Search over pressure for Ru (hcp). Goal: melting point = 2808 K within 20 K. Runs: PBEsol, VASP 6.6.1. A machine-learned potential gave a first melting point, which was then corrected to PBEsol. Runs are available only at 0, 2.5, 5, 7.5 and 10 GPa.

Initial setting 0 GPa, result 2677 K.
Result of the first run is below the target. That run already sat at the limit of the range, so the search can only move one way. 5 GPa gives 2941 K.
A line through the last two results gives about 2.5 GPa. Nearest setting is 2.5 GPa, result 2802 K.
That meets the tolerance. No further runs needed.

The runs so far are listed below in chronological order.

```
pressure (GPa)	melting point (K)
0	2677
5	2941
2.5	2802
```